Controlling the minimum direct gap of BaSrZr2O6 (Amm2) with the biaxial strain in the (100) plane

For BaSrZr2O6 (Amm2), we look for the biaxial strain in the (100) plane that brings the minimum direct gap to 5.374 eV, allowing a tolerance of 0.009 eV. Each run is an HSE06@PBE calculation in GPAW. Before these calculations, the structures were relaxed with a different method, PBEsol. For this question, results are available only for -3, -1.5, 0, +1.5 and +3 %.

Our starting point is 0 %. There the result is 5.466 eV. The value is above the target. With only one run we cannot yet tell the direction, so we try −3 % next, which gives 5.346 eV. The runs at −3 % and 0 % lie on either side of the target, so we try −1.5 % in between and obtain 5.391 eV. At this point the search stops. The results for −3 % and −1.5 %, two adjacent settings, enclose the target of 5.374 eV, but neither is within the tolerance, and no setting lies between them. Of the two, −1.5 % comes closest with 5.391 eV. Interpolating linearly, one would expect the target near −2.1 %.